Objective: identify which of 9 crystals of space group C2 that contain sulfur has a band gap of 1.5 eV, within 0.1 eV. The band gap is calculated for one candidate at a time with G0W0@PBE in VASP. Structural relaxation was performed separately, with r2SCAN.

The following table gives the mean atomic mass of every candidate, which is available in advance.

```
candidate    mean atomic mass (u)
Sn4Se7S                     88.31
Sn2SeS3                     68.76
Cs2AlGaS4                   61.35
Sn2TeS3                     76.87
SiGeS2O2                    32.81
CaAlInTe2S2                 71.60
AlInHgTe2S2                 94.53
Zr2TeS3                     67.70
Sn4TeSeS6                   72.81
```

The choice is guided by earlier results for crystals of space group C2 that contain sulfur: in these, the band gap is mostly smaller where the mean atomic mass is higher.

Run 1, Sn2SeS3: 2.8 eV. To lower the result, Sn4Se7S is chosen, whose mean atomic mass is higher (88.31 u). Its value is 2.3 eV. Above target. Selecting a higher mean atomic mass: AlInHgTe2S2, mean atomic mass 94.53 u, result 1.5 eV. The search is complete: the crystal sought has been identified after three runs.